**A scan over the biaxial strain in its plane to reach a wanted electron affinity for CaCl2 (single layer)**

For CaCl2 (single layer), we look for the biaxial strain in its plane at which the electron affinity comes to 2.18 eV within 0.02 eV. All runs use revPBE+D3(BJ) and are done in GPAW. Before these calculations, all structures had been relaxed with r2SCAN. Runs can be done at -1.2, 0, +1.2 and +2.4 %, but not at any setting in between or beyond.

A first calculation at 0 % yields 2.29 eV. That is too high, and one run does not show which way to go, so a second run is made at +2.4 %. It gives 2.13 eV. Drawing a straight line through the last two points puts the target near +1.6 %, so we run at +1.2 %, the closest setting available, and get 2.21 eV. We stop here without a hit. The results for +1.2 % and +2.4 % bracket 2.18 eV, and no setting lies between these two. Neither is within the tolerance. The closer one is +1.2 %, giving 2.21 eV, and a straight-line estimate puts the target at about +1.6 %.